For ZrHf2Se6 (P-3m1), we searched for the biaxial strain in the (0001) plane that brings the minimum direct gap to 1.299 eV, allowing a deviation of 0.005 eV, using r2SCAN as implemented in VASP. The geometries used throughout were relaxed beforehand with PBE+D3(BJ), a different method from the one used for the properties. Runs are available at -1.2, 0, +1.2 and +2.4 % and at no other settings.

Beginning at 0 %, we find 1.289 eV. That falls short of the target. To find out which way the setting should move, we ran a second calculation at +1.2 %, which gives 1.201 eV. The last step went the wrong way, so the next run is on the other side, at -1.2 %. It gives 1.315 eV. The search ends without a match. Settings -1.2 % and 0 % are neighbours, and their results bracket the target of 1.299 eV without either falling within the tolerance. The closest is 0 %, with 1.289 eV. Interpolating linearly between them puts the target at roughly -0.5 %.

We list the complete sequence of runs below, from first to last.

| strain (%) | minimum direct gap (eV) |
|---|---|
| 0 | 1.289 |
| 1.2 | 1.201 |
| -1.2 | 1.315 |